Using PET-OMAD-S in UPET, the share of Mo replaced by W is varied until the density of Mo (bcc) lies within 0.500 g/cm³ of 17.239 g/cm³. Runs are possible at 0, 25, 50, 75 and 100 % only, so the answer has to be one of these settings.

At 0 %, the first run yields 10.392 g/cm³. Starting at the edge of the range produced a result that was too low. The search therefore continues on the one remaining side with 25 %, for which the calculation gives 12.693 g/cm³. Linear estimation from the last two runs gives about 74 %. At 75 %, the closest setting available, the result is 17.215 g/cm³. That result lies close enough to 17.239 g/cm³, so no further run is needed.